Question: at which biaxial strain in the (0001) plane does the volume per atom of Zn2CdHgS4 (P3m1) reach 22.4 Å³, within 0.1 Å³? We answer this with PBEsol calculations in VASP. Only the settings 0, +1, +2 and +3 % are available for runs.

Run 1 is at 0 % and gives 22.1 Å³.

So far the result is too low. From physics, stretching a crystal usually gives it more volume. The next setting is chosen on the side this points to. +1 % gives 22.4 Å³.

This value is close enough to the target of 22.4 Å³. The search took two runs.